## Screening crystals that contain bromine by minimum direct gap

The search covers 10 crystals that contain bromine. Target: a minimum direct gap of 0.52 eV, within 0.10 eV. Each candidate is calculated in turn, with LDA in ABINIT. These calculations start from structures relaxed with r2SCAN.

The table below gives the known mean atomic mass of each candidate.

```json
[
  {"candidate": "TlPbI2Br", "structure": "Pmmm", "mean atomic mass (u)": 149.06},
  {"candidate": "K2SeBr6", "structure": "Fm-3m", "mean atomic mass (u)": 70.73},
  {"candidate": "CsAsBr4", "structure": "Cmmm", "mean atomic mass (u)": 87.91},
  {"candidate": "K2PtBr6", "structure": "Fm-3m", "mean atomic mass (u)": 83.63},
  {"candidate": "KBrO3", "structure": "R3m", "mean atomic mass (u)": 33.40},
  {"candidate": "CsPbBr3", "structure": "cubic perovskite", "mean atomic mass (u)": 115.96},
  {"candidate": "Cs2BaSnBr2Cl4", "structure": "I4/mmm", "mean atomic mass (u)": 82.35},
  {"candidate": "Cs2Ba2Br3Cl3", "structure": "Pmm2", "mean atomic mass (u)": 88.65},
  {"candidate": "CsGeBr3", "structure": "cubic perovskite", "mean atomic mass (u)": 89.05},
  {"candidate": "Cs2SnI3Br3", "structure": "R3m", "mean atomic mass (u)": 111.66}
]
```

Earlier results for crystals that contain bromine show a trend. Those with a higher mean atomic mass mostly have a smaller minimum direct gap. This guides the choice.

The first candidate is CsAsBr4. Its minimum direct gap comes out at 1.54 eV.

The result exceeds the target. So the search moves to a higher mean atomic mass, picking Cs2SnI3Br3 (111.66 u). The result is 0.47 eV.

This crystal fits the requirement. No further candidates are needed.